Adjusting the biaxial strain in the (111) plane to obtain the required mean nearest-neighbour distance in CoIrMo6 (Pm-3)

For CoIrMo6 (Pm-3), the biaxial strain in the (111) plane is sought at which the mean nearest-neighbour distance equals 2.512 Å within 0.001 Å. The search uses PET-OMat-S as implemented in UPET. The set of permitted settings is limited to -0.75, 0, +0.75 and +1.5 %, and any run must use one of these.

At 0 %, the starting point, the result is 2.505 Å. It is known that stretching a crystal usually moves its atoms apart. With the present value too low, the search therefore moves to +0.75 %, which returns 2.508 Å.

On a linear estimate from the two most recent runs, the target lies near +1.75 %. A run at +1.5 %, the nearest available setting, gives 2.512 Å. The result is within tolerance, which concludes the search.